Which of the crystals that contain copper has the wanted volume per atom

Problem: which of 8 crystals that contain copper has a volume per atom of 11.57 Å³, within 0.06 Å³? The volume per atom is calculated with MEAM in LAMMPS, one candidate at a time.

Each candidate's mean atomic mass is listed here:

| candidate | mean atomic mass (u) |
|---|---|
| Co5Cu (P-3m1) | 60 |
| NiCu (P4/nmm) | 61 |
| Cu3Pt (Pmmm) | 96 |
| Cu3Pd (Cu3Au type) | 74 |
| Co5Cu (P-6m2) | 60 |
| CoCu3 (P4/mmm) | 62 |
| Cu5Pt (C2/m) | 85 |
| Cu2Pd5 (C2/m) | 94 |

Among crystals that contain copper, a higher mean atomic mass has mostly gone with a larger volume per atom in earlier results, so the search uses this as a guide. First comes Co5Cu (P-6m2). Its volume per atom is 11.22 Å³. Too low. Next is CoCu3, chosen for its higher mean atomic mass of 62 u, and it gives 11.71 Å³. Too high. Next is NiCu, chosen for its lower mean atomic mass of 61 u, and it gives 11.34 Å³. Based on the results so far and the search rule, the mean atomic mass of the wanted crystal should lie between 61 u and 62 u. None of the untried candidates has a value there, so the search stops without a result. The closest value, 11.71 Å³, belongs to CoCu3.